**Using the biaxial strain in the (001) plane to bring the density of ZnCdPb6Se8 (P2/m) to a wanted value**

Suppose we need ZnCdPb6Se8 (P2/m) with a density of 7.889 g/cm³, within 0.030 g/cm³. Which biaxial strain in the (001) plane achieves this? Calculations with PBE in GPAW will tell. Calculations are available only at the following settings: -3, -1.5, 0, +1.5 and +3 %.

The first run, at 0 %, gives 7.626 g/cm³. The value so far is too low. Because stretching a crystal usually lowers its density, the next setting should lie on the side this indicates, so we try -3 %. It gives 7.900 g/cm³. With this result inside the tolerance, the search ends after two runs.